A target Debye temperature among crystals of space group P3m1

This exercise looks for a Debye temperature of 237.93 K, within 20.00 K, among 13 crystals of space group P3m1. Candidates are run one after the other with r2SCAN in VASP 6.6.1.

Earlier calculations give the volume per atom for every candidate. These values are collected in the following table.

| candidate | volume per atom (Å³) |
|---|---|
| AlIn2AsP2 | 24.73 |
| Si5C | 16.75 |
| GdLuO3 | 13.50 |
| GaAlAs2 | 22.82 |
| ScGa2N3 | 12.46 |
| GaInSb2 | 32.06 |
| GaAlP2 | 20.39 |
| Al4Bi2SbP | 28.46 |
| GaAlN2 | 10.92 |
| Ga3SbP2 | 22.94 |
| Mg4TeS3 | 25.05 |
| Si2Ge | 20.92 |
| AlInSbAs | 28.75 |

For crystals of space group P3m1, earlier results link a larger volume per atom to a lower Debye temperature in most cases. The choice of candidates follows this rule.

For Si5C, the first candidate, the calculation gives 694.83 K. This is too high, so the next candidate has a larger volume per atom: GaInSb2, with 32.06 Å³. It gives 225.91 K. The search ends with this crystal, which meets the target after two runs.